Using PBEsol in VASP 6.6.1, we look for the biaxial strain in the (100) plane that brings the volume per atom of Ba3TiSn2O9 (P4/mmm) to 13.78 Å³, within 0.03 Å³. The runs are restricted to -1.6, -0.8, 0, +0.8 and +1.6 %. No other settings can be used.

Starting at 0 %, the result is 13.54 Å³.
As stretching a crystal usually gives it more volume, and the result so far is too low, +1.6 % is tried next. It yields 13.84 Å³.
The target lies between the results at 0 % and +1.6 %, so the next run is at +0.8 %, in between. It gives 13.69 Å³.
None of the available settings is within the tolerance. The target, 13.78 Å³, falls between the results for +0.8 % and +1.6 %, and these two are neighbours. Of the two, +1.6 % is closer, with 13.84 Å³. Drawing a straight line between the two results gives about +1.28 % for the target.